**Choosing the thickness of a film with (11-20) faces for a target minimum direct gap in AlBN2 (P3m1)**

The task is to find the thickness of a film with (11-20) faces at which the minimum direct gap of AlBN2 (P3m1) reaches 2.334 eV, within 0.040 eV. We answer this with PBEsol calculations in GPAW 26.7.0. The available settings are 4.3, 5.7, 7.1 and 8.6 Å. Nothing in between can be computed.

Starting at 7.1 Å, we obtain 2.520 eV. Since the value is too high and one run gives no direction, we try 8.6 Å next, which gives 2.745 eV. Wrong direction. The next setting, 5.7 Å, lies on the other side and gives 2.362 eV. This is within the tolerance of the target, so the search stops here.